## Finding the share of Si replaced by Hf that gives Si2GeSnO8 (Imm2) a chosen lattice parameter a

For Si2GeSnO8 (Imm2), we search for the share of Si replaced by Hf that brings the lattice parameter a to 6.631 Å, allowing a deviation of 0.030 Å. All runs use SevenNet-l3i5 in SevenNet. Only the following settings are available for runs: 0, 25, 50, 75 and 100 %.

The first run, at 25 %, gives 6.372 Å. This is too low, and one run cannot tell us which way to go. A second run at 50 % gives 6.466 Å. A straight line through the last two runs reaches the target at about 94 %. The nearest available setting is 100 %, which gives 6.737 Å. The linear estimate from the last two runs is about 80 %. The nearest setting we can use is 75 %, and it yields 6.644 Å. That is within the tolerance, and the search is complete.